Tuning the band gap of HfPtS4 (P2/m) by biaxial strain in the (100) plane

The study seeks the biaxial strain in the (100) plane at which HfPtS4 (P2/m) has a band gap of 0.57 eV, within 0.01 eV. We run rVV10 in Quantum ESPRESSO 7.5 to find it. Runs are available at -1.5, 0, +1.5 and +3 % and at no other setting.

A first calculation at 0 % gives 0.68 eV. This is too high, and one run does not show which way to go, so we try +1.5 % next. It gives 0.57 eV. That meets the target of 0.57 eV within the tolerance, and the search stops after two runs.